Selection of a crystal by maximum zone-centre phonon frequency without LO shift among crystals that contain silver

Which of 10 crystals that contain silver has a maximum zone-centre phonon frequency without LO shift of 2204.9 cm⁻¹ within 30.0 cm⁻¹? Candidates are calculated one after the other with PET-MAD-S 1.6 in UPET.

Values of mean nearest-neighbour distance for each candidate, from earlier calculations, are listed below.

| candidate | structure | mean nearest-neighbour distance (Å) |
|---|---|---|
| K2AgF4 | I4/mmm | 2.277 |
| Sc3AgAs2Te2 | P-4m2 | 2.699 |
| Zn2AgAu | Heusler | 2.724 |
| ScAg3Cl4F2 | I4/mmm | 2.323 |
| InAg5 | R32 | 2.931 |
| CsRbInAgCl6 | F-43m | 2.782 |
| ZnAg2SiH8 | P3m1 | 1.625 |
| LuAgAs4O12 | P-1 | 1.737 |
| ZnAgPt2 | Pmmm | 2.714 |
| AlCu2Ag | R-3m | 2.525 |

Among crystals that contain silver, a larger mean nearest-neighbour distance has mostly been found together with a lower maximum zone-centre phonon frequency without LO shift in earlier results. This trend is used to select candidates. For LuAgAs4O12, the first candidate, the calculated maximum zone-centre phonon frequency without LO shift is 956.0 cm⁻¹. Too low. Moving to a smaller mean nearest-neighbour distance, the next run is ZnAg2SiH8 (mean nearest-neighbour distance 1.625 Å), with a result of 2223.7 cm⁻¹. This meets the target of 2204.9 cm⁻¹, so the search ends with this crystal after two runs.